Out of 8 crystals with the half-Heusler structure, I looked for one with an effective hole mass of 0.596 mₑ, within 0.020 mₑ. Each candidate was calculated in turn using LDA in PySCF 2.15.1. All structures had first been relaxed with r2SCAN, and these relaxed structures were then used for the calculations. Values of the minimum direct gap from earlier calculations are available for all the candidates and are listed in the table.

```
candidate  minimum direct gap (eV)
TaIrGe                        1.77
NbInPt                        0.56
TiPdGe                        1.48
ZrSO                          1.43
HfPdGe                        1.46
ZrPdGe                        1.21
HfRhP                         0.81
NbTlPt                        0.72
```

For crystals with the half-Heusler structure, earlier results suggest that a larger minimum direct gap usually goes with a larger effective hole mass. This trend helped to decide which candidate to try next.

The search started with TiPdGe, giving an effective hole mass of 0.841 mₑ. Since the result is too high, I moved to HfRhP, whose minimum direct gap is smaller at 0.81 eV, and this gives 0.322 mₑ. Based on a straight line through the last two results, the minimum direct gap needed is about 1.16 eV. The closest remaining candidate is ZrPdGe (1.21 eV), giving 0.522 mₑ. The last two results give a linear estimate of about 1.36 eV for the minimum direct gap. Among those left, ZrSO comes nearest at 1.43 eV, and its result is 0.578 mₑ. Since this is within the tolerance, the search ended here with the crystal that was being looked for, having needed four runs.